Which of the crystals of two elements has the density we want?

Using PBE in the unnamed plane-wave code, I calculate the density of 10 crystals of two elements one by one until one comes to 6.9 g/cm³, within 0.4 g/cm³. Below is the mean atomic mass of all candidates, known before the search.

```
candidate	structure	mean atomic mass (u)
PtSn	NiAs type	156.90
NbP	rock salt	61.94
Si9Sn	R3m	37.15
YPb3	Cu3Au type	177.63
MgPd3	Cu3Au type	85.89
WMo	Cmme	139.90
SiO2	P6_522	20.03
CO2	P6_222	14.67
Si7C3	Imm2	23.26
MgS	P6_3mc	28.18
```

I choose the candidates using a trend from earlier results: among crystals of two elements, the density is mostly higher where the mean atomic mass is higher.

The first candidate is PtSn, and its density comes out as 12.5 g/cm³. Since the value is too high, I move to NbP, whose mean atomic mass is lower at 61.94 u. The result is 6.3 g/cm³. The last two results, joined by a straight line, point to a mean atomic mass of about 71.13 u. I pick MgPd3, the nearest remaining candidate with 85.89 u, which gives 9.1 g/cm³. After three runs, I have not found the crystal I am looking for. The results so far and the rule that guided the search put its mean atomic mass between 61.94 u and 85.89 u, but none of the candidates I have not yet tried falls in that range. The closest result was for NbP, at 6.3 g/cm³.